Finding the biaxial strain in the (0001) plane that gives Mg4TeSeS2 (P3m1) its desired volume per atom

At which biaxial strain in the (0001) plane does the volume per atom of Mg4TeSeS2 (P3m1) reach 25.30 Å³, within 0.05 Å³? Calculations with PBEsol in VASP 6.6.1 are used to answer this question. Within this study, a crystal can be computed at -2, -1, 0, +1 and +2 % only.

A first calculation at 0 % yields 25.84 Å³. It is well established that stretching a crystal usually gives it more volume. As the current result was too high, the setting −1 % was the sensible next choice, and it returned 25.60 Å³. A straight line through the previous two results meets the target at approximately −2.3 %. Running at the nearest available setting, −2 %, gives 25.33 Å³. This meets the target within the tolerance, and three runs were needed in all.